Matching a required volume per atom within crystals of space group P4/mmm

The task is to identify which of 9 crystals of space group P4/mmm reaches a volume per atom of 13.82 Å³ within 0.30 Å³. Calculations with PBEsol in CP2K treat one candidate at a time.

The table below lists each candidate together with its mean atomic mass, which is known beforehand.

| candidate | mean atomic mass (u) |
|---|---|
| ScAlAs2 | 55.4 |
| SrMgNb2O6 | 39.4 |
| Rb2PtCl4 | 72.5 |
| TiAlPt2 | 116.3 |
| Sr2TaSnO6 | 57.1 |
| SrZr2PbO6 | 57.3 |
| Ca2TiNbO6 | 31.7 |
| Al2CuRu | 54.6 |
| NbInPb2O6 | 71.8 |

Earlier results for crystals of space group P4/mmm show that those with a higher mean atomic mass mostly have a larger volume per atom. This guides the choice of candidates.

The first candidate is TiAlPt2, with a volume per atom of 14.60 Å³.

To bring the value down, the next candidate is NbInPb2O6, with a lower mean atomic mass of 71.8 u. Its result is 13.99 Å³.

The crystal therefore meets the requirement, and no further candidate is examined.